Crystals that contain molybdenum: identification of a crystal with a specified transverse speed of sound

Which of 10 crystals that contain molybdenum has a transverse speed of sound of 2.1 km/s, within 0.1 km/s? The transverse speed of sound is calculated with PET-OMAD-S in UPET 0.3.1, one candidate at a time. The mean nearest-neighbour distance of each candidate, taken from earlier calculations, is listed below.

| candidate | mean nearest-neighbour distance (Å) |
|---|---|
| AgMo (P4/nmm) | 2.663 |
| Ta2WMoN4 (P3m1) | 2.166 |
| Cr3Mo (Fm-3m) | 2.515 |
| TiMo2B6 (R-3m) | 1.947 |
| Ta2WMoP4 (Pmm2) | 2.466 |
| TiMoN (P2_1/c) | 2.021 |
| Ta2MoB6 (R-3m) | 1.975 |
| VMo3N4 (P-6m2) | 2.125 |
| Mo3P2C (R32) | 2.338 |
| Li2HfMoO6 (R3) | 1.936 |

Earlier results for crystals that contain molybdenum show that those with a larger mean nearest-neighbour distance mostly have a lower transverse speed of sound. This trend, which holds for crystals that contain molybdenum, was used to guide the choice. The search begins with Ta2WMoN4, which gives 4.0 km/s. This is too high, so a crystal with a larger mean nearest-neighbour distance is taken next: Cr3Mo, with 2.515 Å. It gives 3.3 km/s. To bring the value down, AgMo is calculated (mean nearest-neighbour distance 2.663 Å, larger): 2.1 km/s. This crystal is the one sought, and the search ends here.